The goal is to find, among 13 crystals that contain oxygen, a crystal with a volume per atom of 11.036 Å³. A deviation of 0.200 Å³ is accepted. The volume per atom of each candidate is computed separately with MACE-MPA-0+D3(BJ) in MACE. The table below lists the mean atomic mass of each candidate, which is already known.

| candidate | mean atomic mass (u) |
|---|---|
| SiGe2SnO8 (Pm) | 35 |
| BaSr2Hf3O9 (P4/mmm) | 66 |
| MgPbO2 (P4mm) | 66 |
| Mg3ZnO4 (C2/m) | 25 |
| Lu2GaInO6 (P-3m1) | 63 |
| LuTaO4 (I-4m2) | 70 |
| AgBiH4O4 (P2/m) | 38 |
| SnPbO3 (P4mm) | 75 |
| BaHfTiSnO6 (F-43m) | 58 |
| Al2GeO5 (Pnma) | 26 |
| TaNO (P2_1/c) | 70 |
| BaSc2HfO6 (P4/mmm) | 50 |
| NaTaO3 (Pnma) | 50 |

For crystals that contain oxygen, earlier results link the mean atomic mass and the volume per atom. Where the mean atomic mass is higher, the volume per atom is mostly larger. This guides the selection.

1. We start with SiGe2SnO8. The calculation gives 9.811 Å³.
2. Too low, so we move to a higher mean atomic mass. The candidate is BaSc2HfO6, at 50 u. The calculation yields 13.027 Å³.
3. From a linear estimate through the last two points, the target lies at a mean atomic mass of about 41 u. AgBiH4O4, at 38 u, comes closest and returns 11.125 Å³.

This crystal fulfils the target of 11.036 Å³. The search is complete.